Question: at which biaxial strain in the (0001) plane does the strain normal to the plane of Co3NiGe4 (R3) reach 1.4 %, within 0.1 %? Calculations with PET-OMAD-S in UPET 0.3.1 answer it. Runs are possible only at the following settings: -1.6, -0.8, +0.8 and +1.6 %.

Starting at −0.8 %, the result is 0.7 %. −1.6 % is chosen next, because the value is too low and a crystal that is stretched in a plane usually gets thinner across it. It gives 1.4 %. This matches the target of 1.4 % within the tolerance, so the search ends after two runs.